The aim is to find, among 14 crystals with the Heusler structure that contain tungsten, a crystal with a lattice parameter a of 5.84 Å, accepted within 0.02 Å. Each candidate is calculated separately with PBEsol, using GPAW.

The following table gives the mean atomic mass of every candidate, which is known in advance.

```
candidate,mean atomic mass (u)
Ta2OsW,184
TiAlW2,111
AlNi2W,82
AlFe2W,81
AlRu2W,103
AlIr2W,149
CoW2Mo,131
Ni2CuW,91
LiRu2W,98
Co2WSi,82
MnW2Si,113
AlCo2W,82
Cd2RhW,128
NbWMo2,117
```

In earlier results for crystals with the Heusler structure that contain tungsten, the lattice parameter a mostly rises with the mean atomic mass, so that a higher mean atomic mass goes with a larger lattice parameter a. The candidates are chosen accordingly.

For the first candidate, CoW2Mo, the calculation gives 6.12 Å. Since the value is too high, a candidate with a lower mean atomic mass is chosen next. This is LiRu2W, whose mean atomic mass is 98 u, and its result is 5.98 Å. To bring the value down, the next candidate should have a lower mean atomic mass. The choice is AlFe2W, at 81 u, which gives 5.81 Å. The last result falls short of the target, so AlNi2W is calculated next, with a higher mean atomic mass of 82 u. It gives 5.85 Å. This value matches 5.84 Å within the tolerance, so this crystal is the one that was looked for.